Aim of this series: the strain along [11-20] under uniaxial stress giving W3MoSe5S3 (P3m1) a density of 8.52 g/cm³ within 0.01 g/cm³, found from runs with PBE+D3(BJ) in VASP. Only the settings -3, -2, -1 and 0 % were available for runs.

The series began at -1 %, with a result of 8.40 g/cm³. Since the value was too low and stretching a crystal usually lowers its density, the setting was moved to -2 %. That run gave 8.46 g/cm³. A linear estimate placed the target at about -3.0 %. The run was made at -3 % instead, as the nearest possible setting, and gave 8.52 g/cm³. This result was close enough to the target of 8.52 g/cm³, within the tolerance, and the search was finished.